# What pressure gives Co3Rh2 (Fmmm) the lattice parameter b we want?

The question here is which pressure brings the lattice parameter b of Co3Rh2 (Fmmm) to 4.3221 Å, within 0.0030 Å. We answer it with PBEsol calculations in VASP. Only 0, 2.5, 5 and 10 GPa are available as settings for the runs.

We start at 0 GPa and get 4.3381 Å. With the current value too high, we can use a simple physical fact. Pressure usually shortens the lattice parameters. Following this, the search moves to 2.5 GPa and obtains 4.3229 Å. That is close enough, and the search ends.